The aim here is to find the pressure that gives Al2SeS (P-6m2) a lattice parameter a of 3.62 Å within 0.01 Å. All calculations were done with PBE+D3(BJ) in GPAW. Only 0, 1, 2 and 4 GPa can be used as settings.

At 0 GPa, the first calculation yields 3.64 Å.
At this point the result was too high. It is known that pressure usually shortens the lattice parameters, so the next run used 2 GPa and gave 3.60 Å.
A linear estimate from the last two points gives about 1.0 GPa, so I chose the nearest available setting, 1 GPa. This yields 3.62 Å.
This falls within the tolerance, which ends the search after three runs.